Among 12 crystals of space group P-6m2, we search for one with a volume per atom of 11.8 Å³ within 0.8 Å³, calculating each candidate separately with PET-MAD-S 1.6+D3(BJ) in UPET 0.3.1.

The candidates and their known mean atomic masses are listed in the table.

| candidate | mean atomic mass (u) |
|---|---|
| Y5AlP6 | 54.8 |
| WMoTe4 | 131.7 |
| Al4Se3S | 47.1 |
| GaBN2 | 27.1 |
| Mo2Se3S | 76.8 |
| La2Se2S | 93.6 |
| Na6BiSb | 58.6 |
| GaSe | 74.3 |
| Al2TeSe | 65.1 |
| Cs2MgCdBr6 | 88.2 |
| B4PN3 | 14.5 |
| Y5AlAs6 | 76.8 |

For crystals of space group P-6m2, earlier results show that a higher mean atomic mass mostly goes with a larger volume per atom, and the choice of candidates followed this trend. WMoTe4 is calculated first, with a result of 25.7 Å³. The value lies above the target. The next candidate, GaSe, has a lower mean atomic mass of 74.3 u and gives 24.4 Å³. Because this is too high, we move to a lower mean atomic mass and calculate B4PN3, whose mean atomic mass is 14.5 u. This gives 11.4 Å³. This crystal is therefore the one the search was looking for.